## What thickness of a film with (11-20) faces gives NaCoO2 (R-3m) the wanted work function

I search for the thickness of a film with (11-20) faces that gives NaCoO2 (R-3m) a work function of 3.485 eV (tolerance 0.007 eV), calculating with PBE in VASP. Runs are possible at 4.4, 5.9, 7.3 and 8.8 Å only, so I have to work with those points.

Run 1, at 8.8 Å, gives 3.338 eV. Result of the first run too low, and that run used the extreme setting at its end of the range. So I can only move one way. 7.3 Å gives 3.358 eV. That moved the right way but not far enough, so I go further, to 5.9 Å. It gives 3.395 eV. Right direction, too small a step. Next run at 4.4 Å: 3.482 eV. The result matches the target of 3.485 eV closely enough, so I end the search.